Runs with LDA (VWN) in FLEUR are used to locate the biaxial strain in the (100) plane at which the Fermi velocity of WMoN2 (Pmm2) equals 5.37 ×10⁵ m/s, within 0.01 ×10⁵ m/s. The structures used here were first relaxed with PBE. Runs can be set up at -3, -2, -1 and 0 %. Intermediate settings are not possible.

First run at 0 %: 5.19 ×10⁵ m/s. The starting setting was the end of the available range, and its value was too low. The search can move in one direction only. Next: -1 %, giving 5.26 ×10⁵ m/s. The last two runs, joined by a straight line, put the target near -2.6 %. At -3 %, the nearest setting, the result is 5.41 ×10⁵ m/s. A straight line through the last two runs reaches the target at about -2.5 %. Nearest available setting -2 %: 5.35 ×10⁵ m/s. The target 5.37 ×10⁵ m/s falls between the results of the neighbouring settings -3 % and -2 %. Neither is within tolerance. Best available: -2 %, 5.35 ×10⁵ m/s. By linear interpolation the target would be reached near -2.3 %.